### Search among crystals that contain rubidium for a given elastic constant C44

Aim: to find which of 13 crystals that contain rubidium has an elastic constant C44 of 9.8 GPa, within 1.0 GPa. The elastic constant C44 is calculated with SevenNet-0 in SevenNet, one candidate at a time. The table below lists the volume per atom of each candidate, taken from earlier calculations.

```
candidate           structure  volume per atom (Å³)
RbMgF3       cubic perovskite                14.085
Rb2IBr                 P4/mmm                40.955
Rb2Al2Bi2O7             P-3m1                19.686
RbKSn2O3                 R-3m                23.386
Rb2ClF                 P4/mbm                28.950
Rb3K3Ag2O2              P-4m2                33.222
Rb3AgO2                  R-3c                26.457
RbNa2BiI6               Fm-3m                53.008
Rb3CuO2                  R-3c                24.445
RbTaN2                   R-3m                14.959
RbCaCO3F                P-6m2                15.653
Rb2PbSeSO6               R-3m                19.174
RbTlSnF6                 P3m1                18.293
```

For crystals that contain rubidium, previous results show that the elastic constant C44 is mostly lower where the volume per atom is larger. The next candidate is chosen with this in mind.

Rb2IBr is calculated first, giving an elastic constant C44 of 3.3 GPa. Since the value lies below the target, Rb3K3Ag2O2 is chosen for its smaller volume per atom of 33.222 Å³. Its result is 9.6 GPa. The result matches the target of 9.8 GPa, so this crystal is the one looked for, found after two runs.